I wanted to find out which of 12 crystals that contain thallium had a maximum zone-centre phonon frequency without LO shift of 187.9 cm⁻¹, within 7.0 cm⁻¹. The candidates were calculated one at a time with PET-OMAD-S in UPET. For each candidate, the bulk modulus was known from earlier calculations. The values were as follows.

```
candidate	bulk modulus (GPa)
TlCu2S2 (I4/mmm)	48
Mg4TlSb (R-3m)	42
TlCl (rock salt)	23
Ga3InTl2P6 (P-4m2)	67
Li2MgTl (Heusler)	31
Sr2Zn4InTl (R-3m)	41
Ca3TlN (Pm-3m)	52
TlCd2AgSe4 (I-42m)	49
TlCuTe2 (I-42d)	45
Li2TlCd (F-43m)	38
MgTl (CsCl type)	38
Tl2Pt10AsP (Pmmm)	205
```

Earlier results for crystals that contain thallium showed that those with a higher bulk modulus mostly had a higher maximum zone-centre phonon frequency without LO shift, and this was used to guide the choice of candidates. The first calculation was for MgTl, and the result was 150.5 cm⁻¹. Since the result was below the target, I moved to a higher bulk modulus and took Ga3InTl2P6 (67 GPa). This gave 341.4 cm⁻¹. A linear estimate from the last two results placed the target at a bulk modulus of about 44 GPa. The nearest candidate left was TlCuTe2 (45 GPa), which gave 185.1 cm⁻¹. Since this was close enough to 187.9 cm⁻¹, this crystal was the one looked for and the search ended after three runs.